### The Fermi velocity of crystals of space group P3m1 that contain nitrogen and selection of a candidate with the target value

Which of 10 crystals of space group P3m1 that contain nitrogen has a Fermi velocity of 3.759 ×10⁵ m/s, within 0.100 ×10⁵ m/s, was determined by calculating the Fermi velocity of the candidates one by one with PBE in CP2K. The crystal structures had been relaxed beforehand with PBEsol.

The table below summarizes the mean atomic mass of the candidates, which was known prior to the search.

<table>
<tr><th>candidate</th><th>mean atomic mass (u)</th></tr>
<tr><td>MnSnPN</td><td>55</td></tr>
<tr><td>NbMoCN</td><td>54</td></tr>
<tr><td>HfNbCN</td><td>74</td></tr>
<tr><td>ZrHfCN</td><td>74</td></tr>
<tr><td>TiTaCN</td><td>64</td></tr>
<tr><td>TiVCN</td><td>31</td></tr>
<tr><td>TaNbCN</td><td>75</td></tr>
<tr><td>TiNbCN</td><td>42</td></tr>
<tr><td>WMoN2</td><td>77</td></tr>
<tr><td>NbMoN2</td><td>54</td></tr>
</table>

The choice of the next candidate was based on earlier results for crystals of space group P3m1 that contain nitrogen, according to which a higher mean atomic mass is mostly accompanied by a higher Fermi velocity. Initially, TiNbCN was calculated, and its Fermi velocity was found to be 2.487 ×10⁵ m/s. The result lay below the target. Accordingly, a candidate with a higher mean atomic mass was selected, namely TiTaCN (64 u), which gave 2.583 ×10⁵ m/s. A crystal with a higher mean atomic mass was required, since the result was too low. For WMoN2, with 77 u, the calculation yielded 3.721 ×10⁵ m/s. Since this result lies within the tolerance, the search was concluded with this crystal.